This section describes a search for the share of Zr replaced by Sc that brings the longitudinal speed of sound of ZrB2 (P6/mmm) to 9.634 km/s, within 0.080 km/s. All runs use PBEsol in Quantum ESPRESSO. Calculations are available only at the following settings: 0, 33.3, 66.7 and 100 %.

At 100 %, the starting point, the calculation returns 11.211 km/s. With the first run placed at the limit of the range and its value above the target, the choice of direction is fixed. The workflow proceeds to 66.7 %, for which the result is 10.573 km/s. Fitting a straight line to the two most recent runs gives an estimate of about 18 %. The nearest setting that can be used is 33.3 %, where the result is 10.058 km/s. The straight line through the two latest results crosses the target at about 6 %. Accordingly, the next run is made at 0 %, the closest available setting. It gives 9.601 km/s. This is sufficiently close to 9.634 km/s, and the search concludes at this point.